Screening crystals that contain gallium for a target band gap

We ask which of 13 crystals that contain gallium has a band gap of 2.779 eV, within 0.080 eV, and calculate the band gap one candidate at a time with G0W0@PBE in VASP. The crystal structures stem from an earlier PBE+D3(BJ) relaxation. The table lists the mean atomic mass of each candidate, which is already known.

| candidate | structure | mean atomic mass (u) |
|---|---|---|
| AlGaO3 | R3m | 29 |
| LiGaS2 | P-4m2 | 35 |
| Ga3InTe4 | P3m1 | 104 |
| GaIn3S4 | P3m1 | 68 |
| GaInTeSe | R3m | 98 |
| Ga2TeSe | P-3m1 | 87 |
| Ga2SeS | P6_3mc | 63 |
| GaInSeS | P-3m1 | 74 |
| GaInSe2 | P-3m1 | 86 |
| GaN | P6_3mc | 42 |
| GaN | zinc blende | 42 |
| Ga2TeSe | P3m1 | 87 |
| AlGaIn2Te4 | P3m1 | 105 |

Earlier work on crystals that contain gallium shows the band gap mostly falling as the mean atomic mass rises, so candidates with a higher mean atomic mass are expected to have a smaller band gap.

Ga2TeSe (P-3m1) comes first and gives 0.982 eV. Since the value lies below the target, we choose a lower mean atomic mass and calculate GaN (P6_3mc) (42 u), which gives 2.042 eV. The result falls short of the target. We therefore pick AlGaO3, whose mean atomic mass is lower at 29 u, and obtain 3.864 eV. From a linear estimate, the target lies at a mean atomic mass of about 37 u. Among the candidates left, LiGaS2 is closest with 35 u, giving 2.725 eV. The search ends with LiGaS2, at 2.725 eV, after four runs.